Using r2SCAN in GPAW, the band gap of 8 crystals of three elements is calculated one at a time until one comes to 1.22 eV, within 0.03 eV. The crystal structures were relaxed beforehand with a different method, PBE. We already know the mean atomic mass of all the candidates. They are listed here:

<table>
<tr><th>candidate</th><th>structure</th><th>mean atomic mass (u)</th></tr>
<tr><td>Hg3SeS2</td><td>P3m1</td><td>124.1</td></tr>
<tr><td>NaFeN</td><td>P6_3mc</td><td>30.9</td></tr>
<tr><td>ScInNi2</td><td>Heusler</td><td>69.3</td></tr>
<tr><td>Al2SbP</td><td>R3m</td><td>51.7</td></tr>
<tr><td>GaIn3N4</td><td>Pm</td><td>58.8</td></tr>
<tr><td>ScFeO3</td><td>R32</td><td>29.8</td></tr>
<tr><td>TaNbC2</td><td>P-6m2</td><td>74.5</td></tr>
<tr><td>LiFeAs</td><td>P4/nmm</td><td>45.9</td></tr>
</table>

The choice was guided by earlier results for crystals of three elements, where those with a higher mean atomic mass mostly had a smaller band gap. Starting with Hg3SeS2, the result was 0.00 eV. That is too low, so the next candidate has a lower mean atomic mass: LiFeAs, with 45.9 u. It gave 0.00 eV. The value is too low, so the next choice was ScFeO3, whose mean atomic mass is lower at 29.8 u. It came out at 1.21 eV. Since that is close enough to 1.22 eV, this crystal is the one the search was meant to find, and the search ends after three runs.